## Finding a crystal with a chosen band gap among crystals that contain antimony

Here 10 crystals that contain antimony are checked one at a time for a band gap of 0.66 eV, to within 0.06 eV, using WC in GPAW. The structures come from an earlier relaxation with PBE.

The mean atomic mass of each candidate is known in advance and listed here.

```
candidate,mean atomic mass (u)
Ga2InSbP2 (P3m1),73.0
Al4SbAs2P (Cm),51.3
LuSbO4 (P2_12_12),60.1
KSbP2O8 (R-3),29.2
Al5Sb2AsP2 (C2),51.5
GaInSbAs3 (P3m1),88.5
Al3Sb2As (P-4m2),66.6
MnCuSb (I-4m2),80.1
Al3SbAs2 (P3m1),58.8
Ga3SbAsP (P3m1),72.8
```

We can use a trend seen before in crystals that contain antimony: a higher mean atomic mass mostly comes with a smaller band gap. It points to the next candidate.

1. The first candidate is MnCuSb. Its band gap comes out at 0.00 eV.
2. The value falls short, so we pick Ga3SbAsP, with a lower mean atomic mass of 72.8 u. Its result is 0.00 eV.
3. That is below the target. A crystal with a lower mean atomic mass should help, so LuSbO4 (60.1 u) is next, giving 1.45 eV.
4. The linear estimate is a mean atomic mass of about 67.0 u. Al3Sb2As, whose mean atomic mass is 66.6 u, comes nearest and gives 0.68 eV.

That matches 0.66 eV within the tolerance, so this is our crystal.